**Tuning the mean nearest-neighbour distance of Ni2Ir3RuSi3 (P3m1) through the strain along [0001] under uniaxial stress**

We look for the strain along [0001] under uniaxial stress that brings the mean nearest-neighbour distance of Ni2Ir3RuSi3 (P3m1) to 2.352 Å, with a tolerance of 0.001 Å. The calculations use r2SCAN as implemented in VASP. Runs can be carried out at -3, -2, -1 and 0 % but not in between or beyond these settings.

We start at 0 %, which gives 2.357 Å. So far the value is too high. Since stretching a crystal usually moves its atoms apart, the next run moves to the side that this points to, with -1 %, and gives 2.352 Å. That is within the tolerance, so the search stops here.